Volume per atom of KScRu2O6 (P4/mmm) tuned by pressure

Calculations with MACE-MPA-0 in MACE 0.3.16 were used to find the pressure that brought the volume per atom of KScRu2O6 (P4/mmm) to 11.7 Å³, within 0.1 Å³. Settings available for the runs: 0, 3, 6 and 12 GPa. Nothing in between could be run.

Run 1 was made at 0 GPa and gave 12.1 Å³.
The value so far was too high. Since pressure lowers the volume per atom, the next run used 6 GPa, on the side this pointed to, and gave 11.7 Å³.
The search ended here, since the result was inside the tolerance. Total: two runs.